# Finding a prescribed elastic constant C11 within crystals with the fluorite structure

Using SevenNet-0 in SevenNet, we calculate the elastic constant C11 of one candidate after another from 8 crystals with the fluorite structure until one comes within 5 GPa of 435 GPa.

The following table shows the mean nearest-neighbour distance of the candidates, as found in earlier calculations.

| candidate | mean nearest-neighbour distance (Å) |
|---|---|
| CaCl2 | 2.9243 |
| CoRh2 | 2.4384 |
| NiGe2 | 2.4894 |
| IrSi2 | 2.4792 |
| GeSn2 | 3.0190 |
| SnO2 | 2.2282 |
| CoSi2 | 2.3222 |
| CoNi2 | 2.3309 |

Within crystals with the fluorite structure, earlier calculations suggest that a larger mean nearest-neighbour distance usually comes with a lower elastic constant C11. That tendency guides which candidate is tried next. We start with CoNi2. Its elastic constant C11 is 143 GPa. Since the value falls short of the target, the next candidate should have a smaller mean nearest-neighbour distance. This is SnO2, at 2.2282 Å, which yields 436 GPa. That matches the target, 435 GPa, and the search ends here.